Using PBEsol in VASP, we search for the biaxial strain in its plane at which the mean nearest-neighbour distance of SnO (single layer) comes to 2.1288 Å, allowing a deviation of 0.0005 Å. We can run the calculation only at -1.6, -0.8, 0, +0.8 and +1.6 %.

A first calculation at -0.8 % returns 2.1332 Å. This value is too high, and one run does not tell us which way to go, so we add a second run at +0.8 %. It gives 2.1286 Å. The value falls within the tolerance, which concludes the search.